## Finding the share of Al replaced by Ga that gives Al2AsP (R3m) the wanted band gap

Here the target is a band gap of 1.95 eV for Al2AsP (R3m), within 0.02 eV, and the quantity we vary is the share of Al replaced by Ga. Calculations are done with G0W0@PBE in VASP. The crystal structures had been relaxed with PBE before these calculations. Keep in mind that calculations are available only at 0, 25, 50, 75 and 100 %, so the answer has to be one of these settings.

At 100 %, the first calculation yields 1.60 eV. A value that is too low at an extreme setting leaves only one direction open. Accordingly, 50 % was examined next, and it gave 1.87 eV. Drawing a straight line through the last two results, we expect the target at about 35 %. The nearest setting we can use is 25 %, and it gives 1.96 eV. That is within the tolerance, which ends the search after three runs.